## Finding the biaxial strain in the (001) plane at which LiInO2 (I4_1/amd) has a desired in-plane stress

The aim was to find the biaxial strain in the (001) plane at which LiInO2 (I4_1/amd) attained an in-plane stress of -3.08 GPa within 0.50 GPa. Calculations were performed with PBEsol in VASP. Only the settings -2.4, -1.2, +1.2 and +2.4 % were available for the calculations.

The starting point was +2.4 %, with a result of 4.82 GPa.

The result was too high, so the next setting was taken on the side indicated by the relation that more stretching needs more tensile stress. -1.2 % was then calculated, giving -2.75 GPa.

This met the target of -3.08 GPa within the tolerance, completing the search after two runs.